For NaPd3 (I4/mmm), the biaxial strain in the (001) plane is sought that yields a Fermi velocity of 2.00 ×10⁵ m/s, with a tolerance of 0.02 ×10⁵ m/s. Answers are obtained from PBEsol calculations carried out with GPAW 26.7.0. The available runs are restricted to settings of 0, +1, +2 and +3 %.

We begin at 0 %, which gives 2.15 ×10⁵ m/s. A result that is too high at the outermost setting leaves only one direction open. The subsequent run therefore used +2 %, for which the value was 1.88 ×10⁵ m/s. A straight line through the last two runs reaches the target at approximately +1.1 %. The nearest available setting, +1 %, gives 1.99 ×10⁵ m/s. With this result inside the tolerance, the search is complete after three runs in total.